## Finding the strain along [100] under uniaxial stress that gives W3MoS8 (Imm2) a chosen volume per atom

The question: at which strain along [100] under uniaxial stress does the volume per atom of W3MoS8 (Imm2) reach 17.434 Å³, within 0.008 Å³? Calculations with PET-OMat-S+D3(BJ) in UPET 0.3.1 answer it. Runs are available only at -1.5, -1, -0.5 and 0 %.

The first run, at 0 %, gives 17.602 Å³. At this point the value is too high. A known fact helps here: stretching a crystal usually gives it more volume. It points the search toward -1 %. The value for -1 % is 17.491 Å³. By a linear estimate, the target lies at about -1.51 %. The nearest setting available is -1.5 %, which yields 17.435 Å³. The target was 17.434 Å³. This result lies within the tolerance, so we stop after three runs.

All runs so far are collected below in the order in which they were carried out.

| strain (%) | volume per atom (Å³) |
|---|---|
| 0 | 17.602 |
| -1 | 17.491 |
| -1.5 | 17.435 |